The exercise asked which of 12 crystals that contain hafnium had a volume per atom of 16.5 Å³, within 0.5 Å³. The volume per atom was calculated with PET-OMAD-S in UPET, one candidate at a time.

For every candidate, the mean atomic mass had been known beforehand. The table below gave it.

```json
[
  {"candidate": "HfTaWC3 (P3m1)", "mean atomic mass (u)": 96.6},
  {"candidate": "Hf4InAg (C2/m)", "mean atomic mass (u)": 156.1},
  {"candidate": "Zr3HfWC5 (R3m)", "mean atomic mass (u)": 69.6},
  {"candidate": "Hf4Ta5NbSi6 (P3)", "mean atomic mass (u)": 117.5},
  {"candidate": "Ca2Hf2SiCl5 (Immm)", "mean atomic mass (u)": 64.2},
  {"candidate": "HfAlPd2 (I4/mmm)", "mean atomic mass (u)": 104.6},
  {"candidate": "Hf3GeO8 (P-4m2)", "mean atomic mass (u)": 61.3},
  {"candidate": "ZrHf (P-6m2)", "mean atomic mass (u)": 134.9},
  {"candidate": "Zr5Hf3C2N6 (Pm)", "mean atomic mass (u)": 68.7},
  {"candidate": "Hf5CN4 (R-3m)", "mean atomic mass (u)": 96.0},
  {"candidate": "HfTi3N4 (Cmmm)", "mean atomic mass (u)": 47.3},
  {"candidate": "ZrHf2CN2 (Imm2)", "mean atomic mass (u)": 81.4}
]
```

The choice was guided by earlier results for crystals that contain hafnium: among them, a higher mean atomic mass mostly came with a larger volume per atom. The search started with Zr3HfWC5. Its volume per atom was 12.0 Å³. The value lay below the target, so the search moved to a higher mean atomic mass. For HfAlPd2, with 104.6 u, the calculation gave 16.0 Å³. This crystal fell within the tolerance, so the search was complete after two runs.